At which strain along [11-20] under uniaxial stress does the mean nearest-neighbour distance of SiC (P3m1) come to 1.864 Å, within 0.001 Å? I tried to answer this with PET-OMAD-S calculations in UPET. Only the following settings could be computed: -3, -1.5, 0, +1.5 and +3 %.

I began with +1.5 %, which gives 1.887 Å. So far the value was too high. It is well established that stretching a crystal usually moves its atoms apart, so the next setting to try was −1.5 %, and it gave 1.875 Å. A straight line through the last two runs reaches the target at about −4.2 %. The nearest setting available is −3 %, and it gives 1.864 Å. This is within the tolerance, so the search is over.